It is to be determined at which pressure the change in volume per atom of HgO (C2/c) is -9.8 %, with a tolerance of 0.3 %. rVV10 calculations in VASP 6.6.1 are used for this. Only the settings 1.5, 3, 4.5 and 6 GPa are available for the runs.

A first run was made at 4.5 GPa, giving -7.8 %.

A second run at 6 GPa was needed, because the value was too high and one run alone gives no direction. It yielded -9.7 %. The value is accepted, since it falls within the tolerance of the target. The search ends after two runs.